At which strain along [0001] under uniaxial stress the band gap of InGaZnO4 (R3m) reaches 1.897 eV, within 0.007 eV, is determined below by a series of r2SCAN calculations in the unnamed code. The available runs are restricted to the settings -4.5, -3, -1.5 and 0 %.

The search starts at 0 %, where the result is 1.766 eV. Because the initial run was made at the extreme setting and its value was too low, the search could continue in one direction only. At -1.5 % the value is 1.819 eV.

Since the last step did not go far enough, the setting is advanced to -3 %, which yields 1.865 eV. Drawing a straight line through the two most recent results gives about -4.0 % for the target. The run at -4.5 %, the nearest available setting, gives 1.898 eV. The result agrees with the target of 1.897 eV within the tolerance, so no further run is needed.